### The mean nearest-neighbour distance of crystals of four elements and the search for a target value

The aim is to find which of 11 crystals of four elements has a mean nearest-neighbour distance of 1.226 Å, within 0.050 Å. The mean nearest-neighbour distance is calculated for one candidate at a time with PBEsol+D3(BJ) in SIESTA 5.4.2. The candidates and their known mean atomic masses are listed in the table.

```
candidate	structure	mean atomic mass (u)
AlGa2InS6	R3	47.4
MgAl2SiO6	P-3m1	20.2
BaCdC2O6	R-3m	37.0
Zn6Cd2SeS7	Cm	57.5
Zn2CdHgS4	P3m1	71.5
In3AsPN	Imm2	77.4
Na2La2NCl5	I4/mmm	51.5
PH13C16O2	P-1	8.4
Mg4CdSe3S2	I-4m2	51.1
Sb2As2Te5Se	Pm	111.0
SrBiS2F	P4/nmm	75.9
```

Earlier results for crystals of four elements show that those with a higher mean atomic mass mostly have a larger mean nearest-neighbour distance. This was used to guide the choice of the next candidate.

The first candidate is MgAl2SiO6, and its mean nearest-neighbour distance comes out as 1.803 Å. Because this is too high, we move to a lower mean atomic mass and calculate PH13C16O2, whose mean atomic mass is 8.4 u. This gives 1.218 Å. This is within the tolerance, and the search ended after two runs with this crystal.